### Computational search for a given Debye temperature in crystals that contain molybdenum

The Debye temperature of 13 crystals that contain molybdenum is computed candidate by candidate at the PBEsol level in GPAW 26.7.0 until a value of 377 K within 20 K is obtained.

The volume per atom of each candidate, as known from earlier calculations, is listed in the following table.

\begin{tabular}{lr}
\hline
candidate & volume per atom (Å³) \\
\hline
MoTeO6 (P4mm) & 13.53 \\
W2MoC3 (P-6m2) & 10.24 \\
CaMoSe4 (I4\_1/a) & 26.53 \\
Zn6Mo (Fm-3m) & 15.54 \\
CaMoS4 (I4\_1/a) & 23.13 \\
Ni8WMo (P4/m) & 11.27 \\
MoB2 (P6/mmm) & 8.62 \\
HfFe2MoSb2 (R3m) & 17.20 \\
MoN2 (P6\_3/mmc) & 9.27 \\
WMoSi2Ge2 (P4/mmm) & 14.11 \\
TiMoGe2 (P4mm) & 15.21 \\
Ti2RuMo (P4/mmm) & 14.70 \\
TaMoC2 (P4/mmm) & 10.58 \\
\hline
\end{tabular}

In previous results for crystals that contain molybdenum, the volume per atom and the Debye temperature tend to move in opposite directions, so a larger volume per atom is taken to indicate a lower Debye temperature when candidates are selected.

Calculation of the first candidate, Ni8WMo, gives 460 K.

The result lies above the target, and the next candidate is therefore MoTeO6, whose volume per atom is larger at 13.53 Å³. A value of 658 K is obtained.

For MoTeO6, the deviation from the target increases rather than decreases, which shows that the volume per atom is not all that matters. The search proceeds. As the result is too high, HfFe2MoSb2 is calculated next, its volume per atom of 17.20 Å³ being larger. It yields 370 K.

This result is within the tolerance, so this crystal was identified as the one sought.